We want the biaxial strain in the (001) plane that brings the bulk modulus of ZnSe (zinc blende) to 61.1 GPa, with a tolerance of 0.5 GPa. To find it, we run calculations with PBEsol in Quantum ESPRESSO 7.5 at several settings. Only the settings -2, -1, 0, +1 and +2 % are open to us, so we work with these.

We start at -1 %. The result is 68.4 GPa. The value is above the target, but a single run does not show the direction. A second run at -2 % gives 70.8 GPa. A linear estimate from the last two runs puts the target at roughly +2.0 %. The nearest setting we can use is +2 %, which gives 61.3 GPa. That is within the tolerance of the target, so no further runs are needed.